Finding the biaxial strain in the (10-10) plane that gives ZnS (P6_3mc) the wanted volume per atom

Using PET-OMat-S in UPET 0.3.1, we search for the biaxial strain in the (10-10) plane that gives ZnS (P6_3mc) a volume per atom of 20.470 Å³, within 0.050 Å³. Calculations were possible only at -2, -1, 0, +1 and +2 %.

Our first run is at 0 %, and it comes out at 20.212 Å³. The value so far is too low. Since stretching a crystal usually gives it more volume, the next setting should lie on the side that corrects this, so we try +2 %, which gives 20.726 Å³.

A straight line through the last two runs reaches the target at about +1.0 %. The nearest available setting is +1 %, which gives 20.464 Å³. The result is within the tolerance, so the search is complete after three runs in total.

For reference, every run from this section is collected in the following table, in the order it was carried out.

| strain (%) | volume per atom (Å³) |
|---|---|
| 0 | 20.212 |
| 2 | 20.726 |
| 1 | 20.464 |